## Volume per atom of Sr2MoO4 (I4/mmm) and the biaxial strain in the (100) plane required for a given value

The volume per atom of Sr2MoO4 (I4/mmm) is to be brought to 13.734 Å³, within 0.030 Å³, by adjusting the biaxial strain in the (100) plane. Each run is a PBEsol calculation in the unnamed plane-wave code. Results can be obtained at -1.6, -0.8, 0, +0.8 and +1.6 % and at no other setting.

The first calculation, at +0.8 %, yields 13.911 Å³.

It is known that stretching a crystal usually gives it more volume. With the current value too high, the appropriate next setting is therefore -0.8 %, giving 13.583 Å³.

From the last two runs, a linear estimate puts the target at about -0.06 %. At 0 %, the nearest setting to this, the result is 13.745 Å³.

The result meets the target within the tolerance, and the search stops here, after three runs.